Aim: find the biaxial strain in the (001) plane at which the effective electron mass of WMo3O12 (Pm) reaches 1.367 mₑ, within 0.040 mₑ. Calculations with rev-vdW-DF2 in Quantum ESPRESSO 7.5 answer this. Only the settings 0, +1.5, +3 and +4.5 % can be computed.

The first run, at 0 %, gives 0.882 mₑ. Run 1 was at an end of the available range. The value was too low. The search continues on the one remaining side. Setting +3 % gives 1.356 mₑ. This is close enough. The search stops.